At which biaxial strain in its plane does the film height of TeI (single layer) come to 4.524 Å, within 0.006 Å? Runs with PBEsol in VASP were made to find out. The set of settings was fixed in advance at -1.5, -0.75, 0, +0.75 and +1.5 %, so runs could be made at these values only.

The run at 0 % came first and gave 4.570 Å. The value was too high. With only one run, the direction was unknown, so a second run followed at +1.5 %, giving 4.522 Å.

The value lay within the tolerance, which ended the search. By interpolation, 4.524 Å itself corresponded to about +1.438 %.